### Selecting from crystals that contain cadmium by target effective electron mass

Calculations with PBE+D3(BJ) in CP2K are run on one candidate at a time to find which of 11 crystals that contain cadmium has an effective electron mass of 0.07 mₑ, within 0.01 mₑ. Earlier calculations supply the minimum direct gap for the candidates, tabulated here.

```
candidate          minimum direct gap (eV)
GaInCdO4 (R3m)                        0.59
CdH2O2 (P-3m1)                        2.02
MgZn2CdS4 (Cm)                        1.92
Cd6SeS5 (P-4m2)                       0.93
Cd3HgSe2S2 (Pmm2)                     0.31
CdGeCl6 (R3)                          2.37
ZnCdTe2 (P3m1)                        0.78
ZnCdP2S6 (C2)                         2.38
ZnCdTeSe (Pmm2)                       0.52
Cd2TeSe (P-4m2)                       0.46
MgZn2Cd2S5 (R3m)                      1.42
```

The choice is guided by earlier results for crystals that contain cadmium: where the minimum direct gap is larger, the effective electron mass is mostly larger too.

Candidate one is Cd6SeS5: 0.11 mₑ. As the value is above the target, ZnCdTe2 is chosen next for its smaller minimum direct gap of 0.78 eV. It yields 0.07 mₑ. The search ends with this crystal, which meets the target after two runs.